The question is at which number of layers the band gap of WSe2 (P6_3/mmc) reaches 1.37 eV, within 0.02 eV. I answered it with rev-vdW-DF2 calculations in CP2K 2026.2. The choice is limited to 1, 2, 3 and 4 layers, so any answer has to be one of those.

The first run, at 1 layer, gives 1.60 eV. Too high on the first try, and that try was already at one end of the range. So the remaining candidates all lie on one side, and the next run uses 3 layers, giving 1.18 eV.

The target now lies between the results at 1 layer and 3 layers, so the next run is at 2 layers, in between. It gives 1.37 eV. That is within the tolerance, so the search stops here.